Searching crystals that contain phosphorus for a target minimum direct gap

Which of 11 crystals that contain phosphorus has a minimum direct gap of 2.65 eV, within 0.08 eV? We calculate the minimum direct gap one candidate at a time with mBJ in VASP 6.6.1. Structural relaxation was done in a separate step with PBEsol, ahead of these calculations. For every candidate, the mean atomic mass is already known and listed here.

| candidate | mean atomic mass (u) |
|---|---|
| Ga4SbAs2P (P-42m) | 72.7 |
| AlGa4P5 (I-4) | 46.1 |
| AlGaIn2P4 (Cm) | 56.3 |
| In3As2P (P3m1) | 87.5 |
| Al3As2P (P3m1) | 43.6 |
| Ga3As2P (P3m1) | 65.0 |
| GaPO4 (C222_1) | 27.4 |
| Si3GeP4SeO (P1) | 37.6 |
| AlIn2AsP2 (I-4m2) | 65.6 |
| LiBeP (P4/nmm) | 15.6 |
| Al2AsP (P3m1) | 40.0 |

We let earlier results for crystals that contain phosphorus guide the choice. In those, the ones with a higher mean atomic mass mostly have a smaller minimum direct gap.

1. First up is AlIn2AsP2. Its minimum direct gap is 1.78 eV.
2. With the result below the target, the next choice is AlGaIn2P4, which has a lower mean atomic mass of 56.3 u. Its result is 2.10 eV.
3. From a straight line through the last two points, the target should sit at a mean atomic mass of about 40.3 u. Al2AsP, at 40.0 u, is the closest one left and gives 2.64 eV.

With this result within the tolerance, we have found our crystal after three runs in total.